Calculations with r2SCAN in GPAW 26.7.0 are used to determine the strain along [010] under uniaxial stress at which the volume per atom of Mg3ZnCd2Se3S3 (Cm) comes to 24.35 Å³, within a tolerance of 0.02 Å³. The calculations, however, can only be carried out at -3, -1.5, 0, +1.5 and +3 %, and at no other settings.

The first run, at 0 %, gives 24.61 Å³.

The result up to this point is too high. It is known that stretching a crystal usually gives it more volume, so the setting has to be shifted accordingly, and with -1.5 % the calculation gives 24.49 Å³.

If the last two results are joined by a straight line, the target falls at about -3.2 %. The closest setting on offer is -3 %, which gives 24.35 Å³.

That is within the tolerance around the target of 24.35 Å³, which brings the search to an end.